### Density of HfGeSn2O8 (Pmmm) as a function of biaxial strain in the (100) plane

At which biaxial strain in the (100) plane does the density of HfGeSn2O8 (Pmmm) reach 6.97 g/cm³, within 0.01 g/cm³? Calculations with MACE-MPA-0 in MACE 0.3.16 are used to find out. The available settings are limited to -1.6, -0.8, 0, +0.8 and +1.6 %.

We start at 0 %, which gives 7.13 g/cm³.

The value so far is too high. Since stretching a crystal usually lowers its density, the next run uses +1.6 %, which gives 6.97 g/cm³.

That is within tolerance of the target, so the search stops here after two runs.